This section reports on a search for the biaxial strain in the (001) plane at which Mg3Cd2O5 (Immm) attains a density of 5.532 g/cm³, with a tolerance of 0.010 g/cm³. All runs use PBEsol in VASP. The runs are restricted to 0, +1, +2 and +3 %, and no other settings are available.

The initial run was made at 0 % and produced 5.752 g/cm³. Because stretching a crystal usually lowers its density, a value that is too high indicates which side of the range to pursue. The run at +2 % was chosen on that basis and yields 5.608 g/cm³. A straight line through the last two runs reaches the target at about +3.1 %. The nearest available setting is +3 %, which gave 5.535 g/cm³. The search is therefore complete, having required three runs in total.